### The defect formation energy of zinc vacancies and the search for a target value

Which of 16 zinc vacancies has a defect formation energy of 5.0 eV, within 0.2 eV? The defect formation energy is calculated with r2SCAN in the unnamed code, one candidate at a time.

Earlier calculations supply the outward shift of the neighbours for all candidates, which are listed here.

```
candidate    crystal structure                                       defect  mean outward shift of neighbours (Å)
Zn2SnO4                 spinel                 Zn vacancy, cell of 27 atoms                                 0.165
Zn2Hg3Te4Se                R3m  Zn vacancy (next to 4 Te), cell of 29 atoms                                -0.117
Zn5CdTeSe5                  Cm   Zn vacancy (site 3 of 5), cell of 35 atoms                                -0.077
Zn2CdO3                 P6_3mc   Zn vacancy (site 1 of 2), cell of 47 atoms                                 0.187
ZnGeSb2                  I-42d                 Zn vacancy, cell of 31 atoms                                -0.268
MgZn6Te2Se5                R3m   Zn vacancy (site 2 of 6), cell of 41 atoms                                -0.222
ZnO                   wurtzite                 Zn vacancy, cell of 35 atoms                                 0.194
MgZnSiO4                  Imma                 Zn vacancy, cell of 27 atoms                                 0.089
Ti2ZnCdO6                   R3                 Zn vacancy, cell of 39 atoms                                 0.147
MgZn7O8                   Amm2   Zn vacancy (site 2 of 4), cell of 31 atoms                                 0.190
ZnAl3C3                    R3m                 Zn vacancy, cell of 27 atoms                                 0.108
BaZnAsF                 P4/nmm                 Zn vacancy, cell of 31 atoms                                -0.005
ZnHg2Te3                    Cm   Zn vacancy (site 1 of 2), cell of 23 atoms                                -0.139
Mg3Zn2O5                I4/mmm                 Zn vacancy, cell of 49 atoms                                 0.144
LiZn2Ru                Heusler                 Zn vacancy, cell of 31 atoms                                -0.087
Zn2BiSbO6                  R-3                 Zn vacancy, cell of 39 atoms                                 0.176
```

Earlier results for zinc vacancies link outward shift of the neighbours and defect formation energy: where the outward shift of the neighbours is larger, the defect formation energy is mostly higher. This rule guides the search.

The first calculation, for the Zn vacancy in Zn2CdO3, gives 5.9 eV. That lies above the target. Choosing a smaller outward shift of the neighbours leads to the Zn vacancy in ZnAl3C3, at 0.108 Å, which gives 3.1 eV. By a straight line through the last two results, the target lies at an outward shift of the neighbours of roughly 0.162 Å. Next is the Zn vacancy in Zn2SnO4 (0.165 Å), with a result of 6.4 eV. Linear estimate from the last two results: an outward shift of the neighbours of about 0.141 Å. The closest remaining candidate is the Zn vacancy in Mg3Zn2O5, at 0.144 Å, giving 4.8 eV. It is therefore the crystal that was sought, and no further candidates need checking.